The aim is to find the share of Os replaced by Co at which Os (hcp) attains a lattice parameter c of 3.9828 Å (tolerance 0.0070 Å). Calculations with PBEsol in VASP are used to answer this. Results can be obtained at 0, 16.7, 66.7, 83.3 and 100 %. Intermediate or additional settings are not available.

A first calculation is made at 100 %, with the result 3.9640 Å.

An extreme setting was used for the first run, and the resulting value fell short of the target. The remaining settings all lie on one side of it. Of these, 66.7 % came next and gave 4.0856 Å.

The target lies between the results at 66.7 % and 100 %, so 83.3 % is tried next. It gives 3.9980 Å.

No available setting meets the tolerance. The target of 3.9828 Å lies between the results for 83.3 % and 100 %, which are neighbouring settings, yet neither result is close enough. The nearest is 83.3 %, with 3.9980 Å. Linear interpolation between the two results reaches the target at about 91 %.

For reference, every run from the preceding account is given below in the sequence in which it was made.

| share replaced (%) | c (Å) |
|---|---|
| 100 | 3.9640 |
| 66.7 | 4.0856 |
| 83.3 | 3.9980 |